### Reaching a wanted maximum atomic spin moment in Nb3VO8 (P2/m): a scan of the biaxial strain in the (001) plane

The question here is which biaxial strain in the (001) plane brings the maximum atomic spin moment of Nb3VO8 (P2/m) to 1.62 μB within 0.01 μB. It is answered with PBE calculations in VASP. At settings other than -4.5, -3, -1.5 and 0 %, no runs could be done.

Starting at -1.5 % gives a value of 1.77 μB. This lies above the target. To find out which way to go, a second run is made at -3 %, and it gives 1.70 μB.

A linear estimate based on the last two runs points to about -4.7 %. We therefore run at -4.5 %, the closest available setting, and obtain 1.62 μB. The difference from the target is within the tolerance, and the search was complete after three runs.